The task: find, among 11 films with (100) faces, one with a work function of 4.73 eV, to within 0.06 eV. Each candidate is calculated separately with PBEsol in VASP. The table lists the mean nearest-neighbour distance for each candidate. These values come from earlier calculations.

| candidate | crystal structure | film | mean nearest-neighbour distance (Å) |
|---|---|---|---|
| PtRu3(100) | Imm2 | 4.1 Å | 2.469 |
| Au3Pd2(100) | C2/m | 4.0 Å | 2.732 |
| CoSbS(100) | Pmn2_1 | 5.4 Å | 2.198 |
| Si4SnC(100) | Imm2 | 7.1 Å | 2.152 |
| TiNbSi4(100) | Pmma | 3.6 Å | 2.449 |
| LaYSi(100) | I4/mmm | 8.9 Å | 2.980 |
| Al6Co2RhRu3(100) | P2/m | 6.2 Å | 2.492 |
| YTiGe(100) | P4/nmm | 10.0 Å | 2.747 |
| WMo5(100) | P2/m | 8.2 Å | 2.564 |
| AlSnBrN2(100) | – | 7 Å, Br at the surface | 2.001 |
| Ba3Al8In4(100) | – | 7 Å, Al at the surface | 2.979 |

Among films with (100) faces, earlier results link mean nearest-neighbour distance and work function: those with a larger mean nearest-neighbour distance mostly have a smaller work function. This helps us pick.

First candidate: TiNbSi4(100). Result: 4.43 eV.

The result is below the target. Next: a crystal with a smaller mean nearest-neighbour distance, namely CoSbS(100) (2.198 Å). Result: 4.75 eV.

That matches the target. The search stops here.